# A target maximum zone-centre phonon frequency without LO shift among crystals of space group P2

Among 10 crystals of space group P2, we look for one with a maximum zone-centre phonon frequency without LO shift of 293.76 cm⁻¹, to within 20.00 cm⁻¹. Calculations use MACE-MPA-0 in MACE 0.3.16, one candidate per run.

The mean atomic mass of each candidate is already known and listed below:

| candidate | mean atomic mass (u) |
|---|---|
| GeSnBi2Sb2Se8 | 106.04 |
| Zr2TiTaSi8 | 53.00 |
| HfTi2SnO8 | 43.41 |
| Ba2ZnHgO4 | 75.58 |
| MgHfTa2O8 | 57.72 |
| ZrTaSi4 | 64.09 |
| SiSn3O8 | 42.68 |
| TiSiGeO6 | 27.18 |
| ZrTiMoSi6 | 44.84 |
| Hf3SnS8 | 75.89 |

The choice is guided by earlier results for crystals of space group P2, where a higher mean atomic mass mostly went along with a lower maximum zone-centre phonon frequency without LO shift. The calculation for HfTi2SnO8, our first candidate, gives a maximum zone-centre phonon frequency without LO shift of 752.59 cm⁻¹. The value is above the target. A higher mean atomic mass is therefore sought, and Hf3SnS8 (75.89 u) is calculated next, giving 359.47 cm⁻¹. The last value is too high. A higher mean atomic mass points to GeSnBi2Sb2Se8, at 106.04 u, which gives 178.62 cm⁻¹. The search ends here without a match. Going by the results so far and the rule that guided the search, the crystal we want should have a mean atomic mass between 75.89 u and 106.04 u, but none of the untried candidates falls in that range. The closest result came from Hf3SnS8, at 359.47 cm⁻¹.